Using UPET with PET-OMat-S, we calculate the bulk modulus of 11 crystals that contain niobium, one at a time, until one reaches 169.7 GPa within 4.0 GPa. Earlier calculations provide the following formation energies for the candidates.

| candidate | structure | formation energy (eV/atom) |
|---|---|---|
| Hf3Ti2NbN6 | Amm2 | -1.6131 |
| Zr2Nb2WC5 | R-3m | -0.5388 |
| Hf2TiNbN4 | Pmmm | -1.5871 |
| TaNbN2 | Pbcm | -1.0910 |
| TiNbMo2 | Cmmm | -0.0570 |
| NbGaCo2 | P4/mmm | -0.2105 |
| Zr3HfNb2C3N3 | Pm | -1.2600 |
| Ta2Nb2CN3 | P4/mmm | -0.8428 |
| TaNb2P3 | Amm2 | -0.9694 |
| TaNb3Si8 | C222 | -0.5297 |
| TiNb3Al4Ru8 | R-3m | -0.6606 |

Earlier results for crystals that contain niobium show that those with a higher formation energy mostly have a lower bulk modulus, which guides our choice among them.

Starting with Zr3HfNb2C3N3, we obtain a bulk modulus of 248.4 GPa.

The result is above the target. Next is TaNb3Si8, with a higher formation energy of -0.5297 eV/atom, giving 172.3 GPa.

This is the crystal we were after, which completes the search.